**Setting the effective hole mass of Al3InO6 (Cm) by varying the biaxial strain in the (001) plane**

For Al3InO6 (Cm), we look for the biaxial strain in the (001) plane that brings the effective hole mass to 2.761 mₑ, within 0.020 mₑ. The runs are done with PBE+D3(BJ) in SIESTA. Runs can only be done at -1, 0, +0.5 and +1 %. Nothing in between is available.

A first run at -1 % gives a value of 2.463 mₑ. Run 1 was at an end of the available range. The value was too low. The search continues on the one remaining side. Setting +0.5 % gives 2.761 mₑ. That is close enough to the target of 2.761 mₑ, so the search stops here after two runs.